I sought the biaxial strain in the (010) plane at which the in-plane stress of SnS (Pnma) reaches 0.69 GPa within 0.08 GPa, using r2SCAN calculations in the unnamed code. Calculations can be carried out only at the following settings: -2.4, -1.2, +1.2 and +2.4 %.

The initial calculation at −1.2 % resulted in −0.46 GPa. It is known that more stretching needs more tensile stress. As my value so far was too low, I moved to +2.4 %, where the calculation gave 0.63 GPa. With this value inside the tolerance, I stopped the search after two runs in total.